We require the pressure that brings the elastic constant C11 of NbP (I4_1md) to 379.80 GPa (tolerance 3.00 GPa). Runs were made with VASP 6.6.1 at the PBEsol level. Only the settings 0, 3, 6 and 12 GPa are available for calculation.

A first calculation at 3 GPa yields 364.40 GPa. This is too low, and a single run does not show which way to go, so a second run was made at 0 GPa. It gives 347.38 GPa. On a linear estimate the target lies at roughly 5.7 GPa, so the next run was at 6 GPa. It gives 380.83 GPa. The value falls within tolerance, which concludes the search after three runs.